Which of the crystals that contain cobalt has the wanted bulk modulus

This section searches 11 crystals that contain cobalt for one with a bulk modulus of 197 GPa. A deviation of 5 GPa is allowed. Each candidate is calculated separately with r2SCAN in GPAW. We begin with known values. The following table gives the formation energy of each candidate from earlier calculations.

```
candidate,structure,formation energy (eV/atom)
CoGe2,fluorite,-0.03
CoSi,P2_13,-0.48
ZrCoAs,half-Heusler,-0.92
CoGe2,rutile,0.05
CoGe2,I4/mmm,0.36
CoPt3,Cu3Au type,-0.14
CoGe2,I4/mcm,0.03
CoAg3,Cu3Au type,0.27
LiCoIrSi,F-43m,-0.51
CoGe,P2_13,-0.05
MnCo2Si,Heusler,-0.49
```

The choice of candidate follows earlier results. For crystals that contain cobalt, the bulk modulus mostly falls as the formation energy rises.

The first candidate is CoPt3. Its bulk modulus comes out as 246 GPa.

This result is too high. So the next candidate should have a higher formation energy. I chose CoAg3, with a formation energy of 0.27 eV/atom. It gives 115 GPa.

A linear estimate from the last two results gives a formation energy of about 0.01 eV/atom. The closest remaining candidate is CoGe2 (I4/mcm), at 0.03 eV/atom. Its result is 155 GPa.

The result falls short of the target. The next crystal needs a lower formation energy. CoGe fits this with -0.05 eV/atom. Its result is 178 GPa.

After four runs, no matching crystal was found. The search rule and the earlier results set the expected formation energy between -0.14 eV/atom and -0.05 eV/atom. However, no untried candidate has a formation energy in this interval. The nearest result belongs to CoGe, with a value of 178 GPa.